The question was which of 8 sheets that contain tellurium had an ionisation energy of 4.93 eV, within 0.04 eV. We calculated the ionisation energy one candidate at a time, with LAK in VASP 6.6.1. Before these calculations, the structures were relaxed with PBE+D3(BJ).

The table shows the band gap of the candidates, as found in earlier calculations.

| candidate | form | band gap (eV) |
|---|---|---|
| BiSb3Te6 | 2 layers | 0.55 |
| Bi2Te2Se | 3 layers | 0.70 |
| MnBi2Te4 | 2 layers | 0.81 |
| InTe | single layer | 2.11 |
| Sc2Te3 | single layer | 0.80 |
| Ga2TeSe | 2 layers | 1.60 |
| Bi2TeSe2 | parallel, Se over Te | 1.21 |
| Sb2Te3 | 2 layers | 0.41 |

Among sheets that contain tellurium, a larger band gap had mostly gone with a higher ionisation energy in earlier results. We used this to choose.

The first candidate was Bi2TeSe2. Its ionisation energy came out as 5.70 eV. This was too high. We picked Sb2Te3, with a smaller band gap of 0.41 eV. The result was 4.47 eV. Fitting a straight line to the last two results gave a band gap of about 0.71 eV. The next run was on Bi2Te2Se, with 0.70 eV. The value was 4.95 eV. This was the crystal we were looking for. The search stopped.